Screening crystals of space group Cm by Young's modulus

There are 10 crystals of space group Cm to choose from, and the one wanted has a Young's modulus of 185 GPa, to within 8 GPa. Its Young's modulus is found by calculations with PET-OMAD-S in UPET, done for one candidate after another.

The mean nearest-neighbour distance of each candidate is already known from earlier calculations and is listed in the table below.

```
candidate      mean nearest-neighbour distance (Å)
Na2In2Se3S                                   2.765
InB2N3                                       1.562
AlGa5N6                                      1.929
Al4SbAs2P                                    2.441
Al2Ga2InAs5                                  2.471
Ti3TaAl8                                     2.700
Ga3In3SbAs2P3                                2.474
TaW2MoP4                                     2.447
In3B3As2P4                                   2.125
MgCd2Hg3S6                                   2.497
```

Earlier results for crystals of space group Cm show that those with a larger mean nearest-neighbour distance mostly have a lower value of the Young's modulus. This was used to guide the choice of candidates.

The search starts with TaW2MoP4, which gives 299 GPa.

This is too high, so the next candidate has a larger mean nearest-neighbour distance: Na2In2Se3S, with 2.765 Å. It gives 62 GPa.

A straight line through the two latest results points to a mean nearest-neighbour distance near 2.600 Å. The remaining candidate closest to this is Ti3TaAl8 (2.700 Å). The calculation yields 181 GPa.

Since this lies within the tolerance, this crystal is the one being searched for.